### Searching crystals of four elements for a given minimum direct gap

The question is which of 14 crystals of four elements has a minimum direct gap of 3.037 eV, within 0.200 eV. The minimum direct gap is calculated with HSE06 in VASP, for one candidate at a time. Before these calculations, the structures were relaxed with r2SCAN. The mean atomic mass is already known for all candidates. It is given in the table below.

| candidate | structure | mean atomic mass (u) |
|---|---|---|
| SrTiAl2O6 | I-42m | 28.5 |
| Y6ScInN8 | R-3m | 50.3 |
| La2YTaO7 | Cmmm | 60.0 |
| ZnAg2SnS4 | Ama2 | 66.0 |
| AlIn5As2P4 | P3m1 | 72.9 |
| AlGa2InAs4 | Amm2 | 72.6 |
| KScTi2O6 | Pmm2 | 27.6 |
| Sc2AlInN4 | P3m1 | 36.0 |
| Sr2TiSnO6 | Fm-3m | 43.8 |
| Zn3CdSe2S2 | R3m | 66.3 |
| Ag2HgGeSe4 | I-42m | 100.6 |
| BaPbPBr | Pmm2 | 113.9 |
| Mg2CdSeS2 | Cmc2_1 | 50.7 |
| MgCd5Te4Se2 | P3m1 | 104.6 |

Earlier work on crystals of four elements gives a rule. A higher mean atomic mass mostly means a smaller minimum direct gap. The search follows this rule.

The first calculation is for AlGa2InAs4. Its minimum direct gap is 1.197 eV.

This falls short of the target. The next crystal, Sc2AlInN4, has a lower mean atomic mass of 36.0 u. Its result is 2.771 eV.

By a linear estimate, the target needs a mean atomic mass of about 29.8 u. Among the remaining crystals, SrTiAl2O6 is closest (28.5 u). It gives 3.080 eV.

This is the crystal that was looked for. The search ends here.